The task is to find, among 14 cadmium-doped crystals, one with a maximum gap near the Fermi level of 3.43 eV within 0.10 eV. Candidates are calculated one by one with PBEsol in VASP.

The distance to the site's neighbours of each candidate is known from earlier calculations and is listed below.

| candidate | crystal structure | defect | mean distance to neighbours (Å) |
|---|---|---|---|
| ZnGeO3 | R-3 | Cd-doped, cell of 40 atoms | 2.14 |
| CaTaAlO5 | C2/c | Cd-doped, cell of 32 atoms | 2.10 |
| Al3Ga2InAs6 | Cm | Cd-doped, cell of 24 atoms | 2.60 |
| Al2AsP | Cm | Cd-doped, −3.6% biaxial strain in the (11-20) plane, cell of 36 atoms | 2.51 |
| LiH2N | I-4 | Cd-doped, cell of 32 atoms | 2.30 |
| AlGaO3 | R-3 | Cd-doped, cell of 40 atoms | 2.20 |
| KLiTe | P4/nmm | Cd-doped, +1.5% biaxial strain in the (001) plane, cell of 24 atoms | 3.01 |
| ZnTe | zinc blende | Cd-doped, cell of 32 atoms | 2.78 |
| GdBi2IO4 | P4/mmm | Cd-doped, cell of 32 atoms | 2.43 |
| Zn4HgTe5 | I-4 | Cd-doped, cell of 40 atoms | 2.80 |
| ZnSiO3 | R32 | Cd-doped, cell of 40 atoms | 2.10 |
| Sc2AlN3 | P-3m1 | Cd-doped, cell of 24 atoms | 2.27 |
| Sc2GaN3 | P-3m1 | Cd-doped, cell of 24 atoms | 2.29 |
| AlGa3P4 | R3m | Cd-doped, cell of 32 atoms | 2.49 |

Earlier results for cadmium-doped crystals show that those with a larger distance to the site's neighbours mostly have a smaller maximum gap near the Fermi level. This guides the choice among the candidates.

The first candidate is Cd-doped Zn4HgTe5, with a maximum gap near the Fermi level of 0.84 eV.

The result is too low. A crystal with a smaller distance to the site's neighbours follows, Cd-doped CaTaAlO5 at 2.10 Å, and gives 3.46 eV.

This is the crystal that was looked for, and the search stops here.